One of 12 crystals that contain oxygen is wanted whose band gap is 5.3 eV within 0.2 eV. The band gap comes from r2SCAN+D3(BJ) runs in GPAW, one crystal per run.

For every candidate, the volume per atom is already available from previous calculations and is listed below.

| candidate | volume per atom (Å³) |
|---|---|
| MgHfO3 (P4mm) | 13.588 |
| ZnBe3O4 (I-42m) | 7.942 |
| MgO (zinc blende) | 11.802 |
| TeO2 (Aea2) | 14.224 |
| CdH2O2 (P-3m1) | 9.738 |
| MnC2O6 (P2_1/c) | 13.345 |
| TiN2O6F2 (P-3m1) | 10.645 |
| Rb2O (antifluorite) | 25.163 |
| ZnSn2O3 (P4/nmm) | 16.673 |
| MgTiO3 (P4mm) | 12.239 |
| LiAlO2 (R-3m) | 7.999 |
| CO2 (P6_322) | 8.647 |

Guide for the choice: in earlier results for crystals that contain oxygen, the band gap was mostly smaller where the volume per atom was larger.

We start with CdH2O2 and obtain 2.3 eV.

The result is below the target. We move to a smaller volume per atom and take ZnBe3O4 (7.942 Å³), which gives 5.2 eV.

This is the crystal that was looked for. Total: two runs.